## Determination of the share of Sn replaced by Ge that yields a target mean nearest-neighbour distance in SiSn (zinc blende)

The aim is to identify the share of Sn replaced by Ge for which SiSn (zinc blende) exhibits a mean nearest-neighbour distance of 2.446 Å within 0.008 Å. The calculations employ PBE as implemented in VASP. Calculations could be carried out only at 0, 25, 50, 75 and 100 %.

An initial calculation at 25 % yields 2.529 Å. This value is too high, and since a single run does not indicate the direction of change, a second run is made at 50 %. It gives 2.497 Å.

From a linear estimate through the last two points, the target is expected near 90 %. We therefore run at 100 %, the closest available setting, and obtain 2.423 Å. A linear estimate from the last two runs gives about 84 %. The nearest setting that can be used is 75 %, yielding 2.462 Å. No available setting meets the target of 2.446 Å within the tolerance. The adjacent settings 75 % and 100 % bracket it, and the nearer result is that of 75 %, namely 2.462 Å. A straight line between the two results would reach the target near 85 %.